Locating the biaxial strain in its plane at which VS2 (single layer) attains a prescribed electron affinity

We ask what biaxial strain in its plane brings the electron affinity of VS2 (single layer) to 5.86 eV, allowing a deviation of 0.03 eV. The answer is sought through calculations with PBEsol+U in VASP 6.6.1. The calculations, however, can be carried out only at the settings 0, +1, +2 and +3 %, and the answer must therefore be sought among these values.

The search opens with a run at +2 %, which gives 6.19 eV.

The value so far lies above the target, but one run alone does not reveal the direction in which to move, so a second is made at +3 %, giving 6.33 eV.

A straight line through the last two runs reaches the target at about −0.4 %. The nearest available setting is 0 %, which gives 5.67 eV.

A linear estimate from the last two results places the target at about +0.9 %, so the next run is made at +1 %, the closest setting available, and gives 5.88 eV.

With this value inside the tolerance, the search comes to an end.